A search by heat capacity at 300 K among crystals of two elements

Calculations with PET-OMAD-S in UPET, one candidate at a time, should find which of 12 crystals of two elements has a heat capacity at 300 K of 24.22 J/(K·mol of atoms) within 0.06 J/(K·mol of atoms).

The table below lists the mean atomic mass of each candidate, which is already known:

```
candidate,structure,mean atomic mass (u)
Ga2Ru,Fddd,80.2
Nb3Rh,Pm-3n,95.4
PtRh3,Cu3Au type,126.0
Cr3Sn,Pm-3n,68.7
Ni3Se2,R32,66.8
Li3Sb,Fm-3m,35.6
Ti2Fe,I4/mcm,50.5
HfS2,Fd-3m,80.9
GaPt,P2_13,132.4
HfS2,P2_1/c,80.9
Al4C3,R-3m,20.6
ZrIr3,Cu3Au type,167.0
```

Among crystals of two elements, a higher mean atomic mass mostly goes with a higher heat capacity at 300 K, as earlier results show. The search uses this to choose its candidates.

A first calculation for Ni3Se2 yields 23.57 J/(K·mol of atoms). A higher mean atomic mass should raise the value, so we try Ga2Ru (80.2 u) and find 23.90 J/(K·mol of atoms). A linear estimate from the last two results points to a mean atomic mass near 93.2 u. The closest remaining candidate is Nb3Rh (95.4 u), which yields 24.26 J/(K·mol of atoms). The crystal thus fulfils the condition, and the search ends after three runs.